### ZnCd3Te3S (Amm2): share of Te replaced by Se required for a target lattice parameter b

For ZnCd3Te3S (Amm2), the aim is a lattice parameter b of 8.33 Å, within 0.02 Å, by adjusting the share of Te replaced by Se. Each run is calculated with Stillinger-Weber in LAMMPS. Runs could be performed at 0, 33.3, 66.7 and 100 % and at no other settings.

At 33.3 %, the first run yields 8.68 Å.

This is too high, and a single run does not show which way to go, so a second run is made at 100 %. It gives 8.34 Å. This falls within the tolerance, which concludes the search.